For ZrTiO4 (I-4m2), runs with PBEsol+D3(BJ)-ATM in the unnamed code search for the biaxial strain in the (001) plane that brings the band gap to 2.165 eV, within 0.010 eV. Sampling is restricted to -1, 0, +1 and +2 %, with nothing in between.

With -1 % as the starting point, the value is 2.354 eV.

Starting from an extreme setting gave a value that was too high. That leaves settings on one side only, and +1 % comes next, with a result of 2.169 eV.

The target of 2.165 eV is met within the tolerance, and the search is complete after two runs.